This part of the data set records a search for the pressure that brings the band gap of BaSrSeO (P4/mmm) to 1.67 eV, to within 0.01 eV, using calculations with PBE in Quantum ESPRESSO 7.5. Runs can be carried out at 0, 2, 4 and 6 GPa and at no other settings.

The search begins at 0 GPa, where the result is 1.73 eV. The search began at one end of the settings, where the result turned out too high. Only one direction was left open after that, and the following run, at 2 GPa, gave 1.67 eV. That result lies close enough to the target of 1.67 eV, and no further runs were needed.